# Crystals that contain manganese selected by Fermi velocity

Among 9 crystals that contain manganese, one with a Fermi velocity of 1.63 ×10⁵ m/s within 0.10 ×10⁵ m/s is sought. Candidates are calculated one after another using PBEsol in FLEUR MaX-R8.1. A relaxation with r2SCAN preceded these calculations and supplied the crystal structures.

The table below lists the candidates together with their known mean atomic mass.

| candidate | structure | mean atomic mass (u) |
|---|---|---|
| Mn3Sn | Cu3Au type | 70.9 |
| MnSb | NiAs type | 88.3 |
| MnFe | CsCl type | 55.4 |
| Mn3Pb | Cu3Au type | 93.0 |
| MnPd2Sn | Heusler | 96.6 |
| VMn3 | Cu3Au type | 53.9 |
| Mn3Ge | Cu3Au type | 59.4 |
| Mn3Si | Cu3Au type | 48.2 |
| MnAlFe2 | Heusler | 48.4 |

For crystals that contain manganese, previous results show a higher Fermi velocity in most cases where the mean atomic mass is higher. This relation directs the search.

MnSb is taken first and gives 4.97 ×10⁵ m/s. A result above the target calls for a crystal with a lower mean atomic mass. The next candidate, VMn3 (53.9 u), gives 3.56 ×10⁵ m/s. The value lies above the target. The search therefore moves to Mn3Si, with a lower mean atomic mass of 48.2 u, and obtains 1.58 ×10⁵ m/s. With its result inside the tolerance, this crystal is the one sought, and no further candidates are examined.